The aim of this part of the work was to locate the share of K replaced by Na for which the mean nearest-neighbour distance of K3TaNb2O9 (Amm2) equals 2.10 Å within a tolerance of 0.01 Å. The calculations were carried out with MACE-MPA-0+D3(BJ) in MACE. Since runs are possible only at 0, 33.3, 66.7 and 100 %, the answer is restricted to these values.

An initial calculation at 66.7 % yields 2.07 Å. Being too low, this result called for a second run to establish the direction of change. At 100 %, we obtain 2.04 Å. Drawing a straight line through the last two points suggests that the target is reached at roughly 33 %. At the nearest available setting, 33.3 %, the calculation yields 2.08 Å. The last step moved the value in the right direction but not far enough, so we continued to 0 %, which gives 2.11 Å. This value lies within the tolerance, so the search was complete after four runs. An interpolation between the calculated points places the exact value of 2.10 Å at approximately 11.1 %.